Runs with PET-OMAD-S in UPET are used to pin down the pressure at which the mean nearest-neighbour distance of Sr2ZrTiO6 (I4/m) equals 2.0631 Å, to within 0.0020 Å. Worth bearing in mind that runs are limited to 0, 2, 4, 6 and 8 GPa.

A first calculation at 0 GPa comes out at 2.0962 Å.

Current result too high. Physically, pressure usually brings the atoms closer together. That points towards 4 GPa, which returns 2.0789 Å.

By a linear estimate the target sits at about 7.7 GPa, so the next run is at the nearest available setting, 8 GPa. Result: 2.0633 Å.

This meets the target of 2.0631 Å to within the tolerance, and the search ends.